### A crystal with the wanted minimum direct gap among crystals of space group I-4

Here is the search for a minimum direct gap of 2.97 eV, within 0.08 eV, among 12 crystals of space group I-4. Each candidate was calculated in turn with PBEsol in VASP 6.6.1. Earlier calculations already give the mean nearest-neighbour distance of every candidate, listed below.

| candidate | mean nearest-neighbour distance (Å) |
|---|---|
| CuAg2PS4 | 2.2089 |
| YV2AlO8 | 1.7994 |
| Mg2SiSnN4 | 1.8849 |
| NaLiGa2Te4 | 2.6914 |
| Mg2SiSnAs4 | 2.4574 |
| Mg2SiSnP4 | 2.3560 |
| ZrHf2TiSe8 | 2.5430 |
| Mg2SiSnSb4 | 2.6717 |
| LiGePO4 | 1.7112 |
| Zn2SiSnP4 | 2.3177 |
| Ca2SiSnP4 | 2.4212 |
| Zn2CdHgTe4 | 2.6773 |

For crystals of space group I-4, previous results suggest that the mean nearest-neighbour distance and the minimum direct gap mostly move in opposite directions. Candidates with a larger mean nearest-neighbour distance should therefore have a smaller minimum direct gap, and I chose on that basis.

Mg2SiSnSb4 came first and gave 0.67 eV.

Since the result was too low, I moved to a crystal with a smaller mean nearest-neighbour distance, LiGePO4 (1.7112 Å), and got 3.01 eV.

Since this is within the tolerance, this crystal is the answer, found after two runs.